Target: a minimum direct gap of 1.23 eV for CdTe (wurtzite), to within 0.03 eV. Variable: thickness of a film with (10-10) faces. Calculations: LDA, GPAW 26.7.0. Structures: relaxed with PBE prior to the calculations reported here. Calculations are available only at 4, 8.1, 12.1 and 16.2 Å.

At 16.2 Å, the calculation yields 0.89 eV. The value from the first run, taken at the outermost setting, was too low. This left one side of the range open, and 8.1 Å was tried next, with the result 1.23 eV. This satisfies the tolerance for the target value 1.23 eV, and the search ends after two runs.